Question: at which biaxial strain in the (001) plane does the mean nearest-neighbour distance of SiGeSn2 (Pmm2) reach 2.556 Å, within 0.001 Å? We answer this with r2SCAN+D3(BJ) calculations in VASP 6.6.1. Runs can be done at -0.5, 0, +0.5 and +1 % and nowhere else. Any answer has to come from one of these settings.

We start at 0 %. The result is 2.550 Å.

The last result is too low. The relevant physics is that stretching a crystal usually moves its atoms apart. +0.5 % lies on the side this suggests. Its result is 2.556 Å.

This value is close enough to the target of 2.556 Å. The search took two runs.